Calculations with PBEsol in VASP were used to determine the pressure at which Ni3Pd (Fm-3m) attains a net spin moment per atom of 0.473 μB, within 0.005 μB. Within this study, runs can be made at 0, 3, 6 and 12 GPa and at no other setting.

The first run, at 0 GPa, gives 0.490 μB. 6 GPa was tried next, because the first run, made at the end of the range of settings, gave a value that was too high and left candidates on one side only. It gave 0.450 μB.

From a straight line through the two most recent points, the target lies at roughly 2.6 GPa. At 3 GPa, the closest setting available, we obtain 0.471 μB. This lies within the tolerance, and the search for 0.473 μB ended after three runs.